Which of 15 crystals that contain chlorine has a minimum direct gap of 0.991 eV, to within 0.200 eV? We calculate the minimum direct gap for one candidate at a time, using HSE06 in VASP. The crystal structures used here had already been relaxed with rev-vdW-DF2, which is a different method.

The table below lists the mean atomic mass of each candidate, which is already known.

| candidate | structure | mean atomic mass (u) |
|---|---|---|
| MgCl2 | R-3m | 32 |
| CoIrCl6 | C2 | 58 |
| Sn4AsClF4 | Cm | 66 |
| CaPbCl4 | P4/nmm | 65 |
| CaSnCl4 | P4/nmm | 50 |
| SnPbCl4 | C2/m | 78 |
| CdCl2 | R-3m | 61 |
| AgBiNCl | R3m | 92 |
| In2SbCl | P-6m2 | 97 |
| CaGeCl4 | P4/nmm | 42 |
| SnPbCl4 | R-3m | 78 |
| Al2PCl | P3m1 | 30 |
| ZnCl2 | R-3m | 45 |
| CdSnCl4 | C2/m | 62 |
| CdSiCl6 | R3 | 44 |

Earlier results for crystals that contain chlorine show that those with a higher mean atomic mass mostly have a smaller minimum direct gap. We use this to guide our choice.

The first candidate is ZnCl2. Its minimum direct gap comes out as 5.855 eV.

That is too high, so we pick a crystal with a higher mean atomic mass: AgBiNCl, whose mean atomic mass is 92 u. It gives 2.088 eV.

Since the value is too high, we look for a higher mean atomic mass. In2SbCl has 97 u, and its result is 0.874 eV.

The result is near enough to 0.991 eV, and this crystal is the one we wanted.